# Zn2PI (R3m): finding the pressure for a given mean nearest-neighbour distance

We seek the pressure at which Zn2PI (R3m) has a mean nearest-neighbour distance of 2.376 Å (tolerance 0.001 Å). The mean nearest-neighbour distance is calculated with PET-MAD-S 1.6+D3(BJ), using UPET. Restrict the search to 0, 0.5, 1 and 1.5 GPa, since these are the only settings at which runs can be carried out.

A first calculation at 0 GPa yields 2.392 Å. The value so far is too high. Since pressure usually brings the atoms closer together, the next setting to try is 0.5 GPa, which gives 2.386 Å. A straight line through the two latest results meets the target near 1.33 GPa, so the next run is at 1.5 GPa: 2.376 Å. This is within the tolerance of the target, so the search ends here.